Adjusting pressure to reach a target lattice parameter c in VGaPb2O6 (P4/mmm)

Target for this search: a lattice parameter c of 7.63 Å for VGaPb2O6 (P4/mmm), within 0.01 Å, set by choosing the pressure. The runs are done with PET-MAD-S 1.6 in UPET 0.3.1. We can run the calculations at 0, 4, 8 and 12 GPa, and at no other settings.

At 4 GPa, the first result is 7.73 Å. At present the value is too high. Physics tells us that pressure usually shortens the lattice parameters, so 12 GPa comes next. Its result is 7.62 Å. With this result inside the tolerance, no further runs are needed.